The share of Se replaced by Te needed for a given work function of ZrSe2 (single layer)

At which share of Se replaced by Te does the work function of ZrSe2 (single layer) reach 4.925 eV, within 0.006 eV? Calculations with PBEsol in GPAW answer the question. Calculations are available only at 25, 50, 75 and 100 %.

The search begins at 75 %, which gives 4.936 eV.

As the value exceeds the target and the direction is not yet known, the next run is at 100 %. It gives 4.905 eV. The settings 75 % and 100 % are neighbours, and the target of 4.925 eV lies between their results, yet neither result falls within the tolerance. The closer of the two is 75 %, with 4.936 eV. A straight line between the two results would reach the target at about 84 %.